The task is to find, among 14 crystals that contain aluminium, one with an effective hole mass of 1.17 mₑ within 0.04 mₑ. Candidates are calculated one by one with optB86b-vdW in VASP. Relaxation of the crystal structures was done first, with r2SCAN.

From earlier calculations, the candidates have the following values of band gap:

```
candidate    structure  band gap (eV)
Sc3Al2InN6          Cm           1.26
MgAl2SnO6          R32           1.73
ScAl3O6             Cm           4.30
Al3In2As3P2        R3m           0.90
ScAlO3            Imma           3.49
Sc3AlN4             Pm           0.99
Y3AlN4              Pm           1.80
AlIn2As2P         Imm2           0.50
YScAl2O6          Imm2           3.82
Ga3AlN4             Pm           2.45
Al2BAsP2         I-4m2           0.76
ZnAlGaSe4          I-4           1.93
ScAlN2              Cm           0.78
AlIn3N4             Pm           0.39
```

The search is guided by a trend seen in earlier results for crystals that contain aluminium: where the band gap is larger, the effective hole mass is mostly larger as well.

The calculation for Al2BAsP2 comes first and yields 0.30 mₑ.

Since the value lies below the target, Ga3AlN4 is chosen next for its larger band gap of 2.45 eV. It yields 0.60 mₑ.

This is too low, so the next candidate has a larger band gap: YScAl2O6, at 3.82 eV. It gives 1.16 mₑ.

This crystal meets the target of 1.17 mₑ within the tolerance and is the one that was looked for.